## Finding the strain along [100] under uniaxial stress that gives CuAg (P4/mmm) a chosen uniaxial stress

For CuAg (P4/mmm), the question is at which strain along [100] under uniaxial stress the uniaxial stress reaches -1.2 GPa, within 0.2 GPa. Calculations with PET-OMAD-S in UPET answer it one run at a time. It helps to keep in mind that the calculations cover just -2, -1, +1 and +2 %, and nothing beyond these settings.

We begin at -2 %, which gives -2.4 GPa. With the current result too low, physics offers a clear hint: more stretching needs more tensile stress. Following that hint, the search moves to -1 %, which gives -1.1 GPa. The target of -1.2 GPa has now been reached closely enough, and the search finishes after two runs. An interpolation between the runs suggests that the value would be exactly -1.2 GPa at about -1.08 %.